Search across 11 crystals of space group P-4m2. Target band gap: 0.845 eV ± 0.100 eV. Each candidate is run with LDA in CP2K.

For each candidate, formation energy is already known from earlier calculations:

| candidate | formation energy (eV/atom) |
|---|---|
| Si2SnCO8 | −1.91 |
| Mg2SeS | −1.30 |
| InAgS2 | −0.51 |
| Al6AsP5 | −0.61 |
| Zn4Te3Se | −0.47 |
| ZnCdTe2 | −0.39 |
| Ge3C | 0.50 |
| Pb2SO | −0.56 |
| CdHgI4 | −0.77 |
| MgZnTe2 | −0.60 |
| YGaN2 | −1.12 |

For crystals of space group P-4m2, a higher formation energy has mostly gone with a smaller band gap in earlier results. That trend steers the selection.

1. Run 1, Ge3C: 0.000 eV.
2. Result too low. Next candidate ZnCdTe2, formation energy −0.39 eV/atom, lower than before. Result 0.906 eV.

Target met. This crystal ends the search after two runs.